At which strain along [1-100] under uniaxial stress does the band gap of Ga4TeSe3 (P3m1) reach 0.44 eV, within 0.01 eV? Calculations with PBE+D3(BJ) in VASP 6.6.1 answer this. Calculations can be run at -1.5, -0.75, 0, +0.75 and +1.5 % and at no other settings.

The search starts at +0.75 % with a result of 0.37 eV.

To find the direction from a result that is too low, a second run is made at 0 %, giving 0.43 eV. The result lies within the tolerance of the target, and the search stops after two runs.